The task is to find, among 8 crystals that contain silicon, a crystal whose effective hole mass is 4.111 mₑ, to within 0.100 mₑ. Each candidate is calculated in turn with PBE+U in VASP. We begin with what is already known. Earlier calculations provide the band gap for every candidate, and these values are collected here.

| candidate | structure | band gap (eV) |
|---|---|---|
| TiSiO4 | Pmn2_1 | 1.9 |
| Mg2SiGeO6 | R3 | 4.3 |
| Zr2TiSiO8 | I-4m2 | 3.7 |
| Mg2SiSnO6 | R3 | 3.4 |
| Zn2SiSnO6 | R3 | 2.5 |
| TiSi2SnO8 | Pm | 1.8 |
| Hf2TiSiO8 | I-4m2 | 3.9 |
| TiSiSn2O8 | I-4m2 | 1.9 |

In earlier results for crystals that contain silicon, the band gap and the effective hole mass have mostly risen together, so that a larger band gap usually means a larger effective hole mass. We follow this pattern when choosing the next candidate.

We begin with TiSiO4. Its effective hole mass comes out as 1.722 mₑ. Below the target: a larger band gap is needed, and Zr2TiSiO8, at 3.7 eV, gives 4.118 mₑ. This crystal therefore meets the target, and the search stops after two runs.